Finding the pressure that gives WMoN2 (P3m1) the wanted density

The goal is to find the pressure at which the density for WMoN2 (P3m1) comes to 12.77 g/cm³, within 0.01 g/cm³. I ran PET-MAD-S 1.6 calculations in UPET at several settings. Only 0, 2, 4 and 6 GPa are available as settings for the runs, so intermediate values can't be checked directly.

Starting at 0 GPa, the result is 12.69 g/cm³.

As the value is too low and pressure raises the density, the search shifts to 2 GPa. That run gave 12.77 g/cm³.

That's within the tolerance, so the search is done.